This section looks for a band gap of 0.41 eV, to within 0.07 eV, among 12 crystals of space group Pm. The band gap of each candidate is computed separately with MS2 in GPAW. Before these calculations, all structures had been relaxed with rev-vdW-DF2. For all candidates, the mean atomic mass is known in advance:

| candidate | mean atomic mass (u) |
|---|---|
| Sn4TeSeS2 | 93.19 |
| MoSiAs2O8 | 33.49 |
| GeSnTeSe | 99.48 |
| SiAs2TeO8 | 36.13 |
| Pb4TeSe2S | 143.30 |
| NbFeTe4 | 109.86 |
| Ge4TeSeS2 | 70.15 |
| Ti2W2Te6SeS | 111.67 |
| WMo3Te4S4 | 92.53 |
| Pb4TeSeS2 | 137.44 |
| GeSnSeS | 75.59 |
| WSiAs2O8 | 40.81 |

Earlier results for crystals of space group Pm show that those with a higher mean atomic mass mostly have a smaller band gap. This trend guides the choice of candidates.

1. We start with SiAs2TeO8, which gives 1.70 eV.
2. The result exceeds the target. The next candidate therefore has a higher mean atomic mass: GeSnTeSe (99.48 u), which gives 0.31 eV.
3. A straight line through the last two results puts the target at a mean atomic mass of about 94.92 u. Of the remaining candidates, Sn4TeSeS2 comes nearest (93.19 u) and gives 0.35 eV.

With a result inside the tolerance, this is the crystal sought, found after three runs.